We look among 8 crystals that contain boron for one whose density of states near the Fermi level is 0.54 states/eV per atom, to within 0.02 states/eV per atom. Each candidate is calculated separately with WC in Quantum ESPRESSO. Before these calculations, the structures had been relaxed with PBE.

The mean atomic mass is known for all candidates. Here it is:

```
candidate         mean atomic mass (u)
FeCoB2 (Pmn2_1)                   34.1
InBSbAs (P3m1)                    80.6
CoPtB2 (Pmn2_1)                   68.9
Fe2MoB4 (Immm)                    35.8
Al2InBSb4 (P3m1)                  83.3
CoNiB2 (Pmn2_1)                   34.8
MnCoB2 (Pmn2_1)                   33.9
MnB2 (P6/mmm)                     25.5
```

Earlier results on crystals that contain boron link the two properties. Where the mean atomic mass is higher, the density of states near the Fermi level is mostly lower, and this guides which candidate to try. The first run, for CoPtB2, gives 0.41 states/eV per atom. Below target. Next is Fe2MoB4, with a lower mean atomic mass of 35.8 u. Result: 0.55 states/eV per atom. That settles it. This crystal is the one looked for.